Among 12 films with (100) faces, one is sought whose density of states near the Fermi level equals 0.736 states/eV per atom to within 0.030 states/eV per atom. Candidates are calculated one by one with LDA in the unnamed plane-wave code. Earlier calculations give the mean nearest-neighbour distance for every candidate. The values are as follows.

| candidate | crystal structure | film | mean nearest-neighbour distance (Å) |
|---|---|---|---|
| Ti2Ta5W7(100) | – | 11 Å, Ti at the surface | 2.67 |
| ThPd2Si2(100) | I4/mmm | 10.4 Å | 2.52 |
| Al6CuIrMo(100) | I4mm | 8.0 Å | 2.47 |
| TiVO4(100) | Cmmm | 9.6 Å | 1.83 |
| Ni4Si2GeSn(100) | – | 9 Å, Sn at the surface | 2.31 |
| Cu3Pt(100) | P2/m | 4.2 Å | 2.43 |
| Ti2Ta3NbSi6(100) | – | 10 Å, Nb at the surface | 2.54 |
| WMoSi4(100) | Cmmm | 4.5 Å | 2.51 |
| TaW(100) | – | 11 Å, Ta at the surface | 2.67 |
| Ti3Ir3Se2O10(100) | – | 10 Å, Se at the surface | 2.00 |
| La3Sn7(100) | Cmmm | 6.8 Å | 3.15 |
| Ti5WC6(100) | C2/m | 19.2 Å | 2.10 |

Among films with (100) faces, a larger mean nearest-neighbour distance has mostly gone with a higher density of states near the Fermi level in earlier results. The choice of candidates follows this.

The calculation for TiVO4(100), the first candidate, yields 0.397 states/eV per atom.

A value below the target calls for a larger mean nearest-neighbour distance. The choice is Ni4Si2GeSn(100), whose mean nearest-neighbour distance is 2.31 Å, and its result is 0.346 states/eV per atom.

Contrary to the expected tendency, Ni4Si2GeSn(100) lies further from the target than before. The mean nearest-neighbour distance alone does not decide the outcome, and the search goes on. Since the value is too low, the search moves to a larger mean nearest-neighbour distance. Ti2Ta5W7(100), with 2.67 Å, gives 1.087 states/eV per atom.

A linear estimate places the target at a mean nearest-neighbour distance of about 2.50 Å. Among those not yet calculated, WMoSi4(100) comes closest with 2.51 Å. It yields 0.750 states/eV per atom.

The target was 0.736 states/eV per atom. This crystal meets it within the tolerance, so the search stops here.